Among 11 crystals that contain gallium, I look for an effective electron mass of 0.33 mₑ within 0.02 mₑ. Each candidate is calculated in turn with mBJ in VASP. The structures used here had been relaxed beforehand with r2SCAN, a different method.

From earlier calculations, I have the following values of minimum direct gap for the candidates.

```
candidate    structure  minimum direct gap (eV)
Ga2CdS4         spinel                    2.925
Ga4Cl7            R-3m                    3.697
Al3GaSe6            Cm                    1.752
Sc3Al2GaN6        Pmm2                    1.913
Sc2AlGaO6        P-6m2                    5.457
AlGaInSb3         P3m1                    0.485
Ga5InN6             R3                    2.514
Al3Ga3SbAs5         Cm                    1.310
Ga5BN6              R3                    3.425
Sc2AlGaS6           Cm                    1.598
Al2GaB2As5        Imm2                    1.023
```

I guide the selection by a trend seen in earlier results for crystals that contain gallium: a larger minimum direct gap mostly comes with a larger effective electron mass.

Sc2AlGaS6 is calculated first and gives 0.59 mₑ. The result exceeds the target. I therefore choose AlGaInSb3, whose minimum direct gap is smaller at 0.485 eV, and obtain 0.06 mₑ. The last two results, joined by a straight line, place the target at a minimum direct gap of roughly 1.052 eV. I take Al2GaB2As5, whose minimum direct gap of 1.023 eV is closest, and obtain 0.37 mₑ. For a target of 0.33 mₑ, the results so far narrow the expected minimum direct gap to the interval from 0.485 eV to 1.023 eV. None of the untried candidates lies within this interval, and the search therefore ends without a hit. The best result, obtained for Al2GaB2As5, was 0.37 mₑ.